For AlBP2 (C2/m), the pressure is sought at which the lattice parameter a amounts to 10.6024 Å, with a tolerance of 0.0100 Å. Calculations with rev-vdW-DF2 in VASP serve to find it. The settings open to calculation are restricted to 0, 2, 4 and 8 GPa.

A first calculation is made at 0 GPa, giving 10.8022 Å. The value obtained so far is too high. Since pressure usually shortens the lattice parameters, the next run is made at 2 GPa, which gives 10.7535 Å. A straight line through the last two runs reaches the target at about 8.2 GPa. The nearest available setting is 8 GPa, which gives 10.6089 Å. This is within the tolerance, and the search ends.